**Which biaxial strain in the (001) plane gives CuAgC4N6 (Amm2) the wanted density**

For CuAgC4N6 (Amm2), we look for the biaxial strain in the (001) plane at which the density equals 2.902 g/cm³ to within 0.005 g/cm³. Each run uses PBEsol in VASP. Runs are possible only at -1, 0, +1 and +2 %, so the answer is limited to these settings.

Starting from -1 %, the calculation returns 3.005 g/cm³. So far the result is too high. It is known that stretching a crystal usually lowers its density. This points to 0 % as the next setting, which yields 2.979 g/cm³. Right direction, not far enough: we move on to +1 % and obtain 2.939 g/cm³. A straight line through the last two runs reaches the target at about +1.9 %. The nearest available setting is +2 %, which gives 2.903 g/cm³. This is within the tolerance, so the search stops here.